The goal: among 13 crystals that contain phosphorus, find an elastic constant C11 of 124.40 GPa. Within 7.00 GPa is fine. The elastic constant C11 comes from r2SCAN, run in VASP 6.6.1, candidate by candidate.

Here is what earlier calculations give for the mean nearest-neighbour distance of each candidate.

```
candidate,mean nearest-neighbour distance (Å)
Al4SbAs2P (P3m1),2.456
Ba3P (P6_3/mcm),3.140
CsMg4As2P (P4/mmm),2.779
Ga3P2N (P3m1),2.158
InBPN (P3m1),1.821
LuNiP (half-Heusler),2.526
Ga3SbP2 (P3m1),2.401
Y3GaP4 (Pm-3m),2.807
CdSnP2 (I-42d),2.537
CdPbP2 (I-42d),2.590
In3AuP2Te2 (P-4m2),2.635
MoP (WC type),2.453
AlCdPS (R3m),2.367
```

Here is a useful trend. Among crystals that contain phosphorus, when the mean nearest-neighbour distance is larger, the elastic constant C11 is mostly lower. Earlier results show this. We follow it.

1. Let's begin with InBPN. We get 256.47 GPa.
2. That's above the target. We go for a larger mean nearest-neighbour distance: AlCdPS, with 2.367 Å. Result: 123.08 GPa.

This crystal fits. The search ends here.